Uniaxial stress of BaSrHf2O6 (Cmmm) as a function of strain along [100] under uniaxial stress

We asked at which strain along [100] under uniaxial stress the uniaxial stress of BaSrHf2O6 (Cmmm) reaches -3.79 GPa, to within 0.30 GPa, and answered this with MACE-MPA-0 calculations in MACE. The setting can take only the values -1.5, -0.75, +0.75 and +1.5 %, and no other values were available for the calculations.

At +1.5 %, the first calculation yields 2.47 GPa. At this point the value is too high. It is known that more stretching needs more tensile stress. Following this, we chose +0.75 %, which gives 1.67 GPa.

Moving in the same direction, but further, to -0.75 %, gives -1.83 GPa. A straight line through the last two runs reaches the target at about -1.59 %. The nearest available setting is -1.5 %, which gives -3.83 GPa. That result lies within the tolerance, so the search stops after four runs.